This page tracks a search: what biaxial strain in the (100) plane brings the volume per atom of FeCoNiPd (Pmmm) to 12.06 Å³, to within 0.02 Å³? The calculations use EAM in LAMMPS. We pick the answer from -3, -1.5, 0, +1.5 and +3 %, because those are the only settings we can run.

The first run, at 0 %, gives 12.31 Å³.

With the value too high, we turn to -1.5 %, because stretching a crystal usually gives it more volume. This run gives 12.20 Å³.

A straight line through the last two runs reaches the target at about -3.4 %. The nearest available setting is -3 %, which gives 12.06 Å³.

That is within the tolerance, so no further runs are needed.